## Screening of crystals of space group Cm for a prescribed density

Sought is the crystal among 13 crystals of space group Cm with a density of 6.6 g/cm³, within 0.2 g/cm³. The density is calculated one candidate at a time with MACE-MPA-0 in MACE 0.3.16.

The mean atomic mass, already known for each candidate, is listed below.

```
candidate    mean atomic mass (u)
Sc2GaIn2N5                   45.9
AlNiAg3                      81.9
CuAgRh2                      94.3
Al2GaBP4                     32.3
Al3In2SbAs4                  73.2
MnZn5O6                      39.8
InAg2                       110.2
InB5N6                       21.1
Mg5CdSe4S2                   51.2
SiGe                         50.4
Al4In2As3N3                  50.4
HfTi2Nb3CN5                  52.9
Mg3SnO4                      32.0
```

For crystals of space group Cm, earlier calculations indicate that the density is mostly higher where the mean atomic mass is higher. Candidates are selected with this in mind. First, InB5N6 is calculated. Its density is 4.3 g/cm³. Since the value is too low, Sc2GaIn2N5 is calculated next for its higher mean atomic mass of 45.9 u. The result is 6.5 g/cm³. This crystal is therefore the one that was sought, and the search ends.